For BiVO4 (I4_1/amd), which biaxial strain in the (001) plane gives a mean nearest-neighbour distance of 1.844 Å within 0.002 Å? Calculations with r2SCAN in VASP 6.6.1 answer this. The run grid is fixed at -2.4, -1.2, 0, +1.2 and +2.4 %. Points between these settings cannot be run.

We begin at 0 % and get 1.829 Å. The last result was too low. The next step follows because stretching a crystal usually moves its atoms apart. It is +2.4 %, which gives 1.845 Å. This falls within the tolerance, and the search is done.